The aim here is to find the share of Se replaced by Te at which CaSe (rock salt) has a mean nearest-neighbour distance of 2.94 Å, give or take 0.01 Å. Each run uses PBEsol in GPAW 26.7.0. The available settings are limited to 0, 25, 50, 75 and 100 %.

We start at 75 %, which gives 3.10 Å. Since the result is above the target and one run cannot show the way, the next run is at 50 %. It comes out at 3.05 Å.

Since the last step helped but fell short, we continue to 25 %. The result is 3.00 Å. The last step went the right way but not far enough, so the next run goes further, to 0 %. It gives 2.94 Å. Close enough to 2.94 Å, so no further runs are needed.